Runs with PBEsol in the unnamed code are used to locate the share of Ba replaced by Sr at which the volume per atom of BaPtSb (P-6m2) equals 28.05 Å³, within 0.10 Å³. The calculations can be done at 0, 33.3, 66.7 and 100 % and at no other settings.

Run 1, at 66.7 %, gives 27.10 Å³.

Below target. To find the direction, a second run at 33.3 %: 28.00 Å³. The target was 28.05 Å³, and this result is within tolerance. Done.